At which biaxial strain in the (001) plane does the in-plane stress of K2Se (antifluorite) reach -0.6 GPa, within 0.1 GPa? I answer this question with calculations using PBEsol in Quantum ESPRESSO. The available data are limited to the settings -1.6, -0.8, +0.8 and +1.6 %.

At +0.8 %, the starting point, the result is 0.3 GPa. It is known that more stretching needs more tensile stress. With the current value too high, this points me towards -0.8 %, where the result is -0.3 GPa.

Drawing a straight line through the two most recent points, I expect the target at about -1.60 %. The nearest setting I can use is -1.6 %, giving -0.6 GPa. This lies within the tolerance of the target, so I end the search here, after three runs.

The following table gathers the runs described above in the order in which they were made.

```json
[
  {"strain (%)": 0.8, "in-plane stress (GPa)": 0.3},
  {"strain (%)": -0.8, "in-plane stress (GPa)": -0.3},
  {"strain (%)": -1.6, "in-plane stress (GPa)": -0.6}
]
```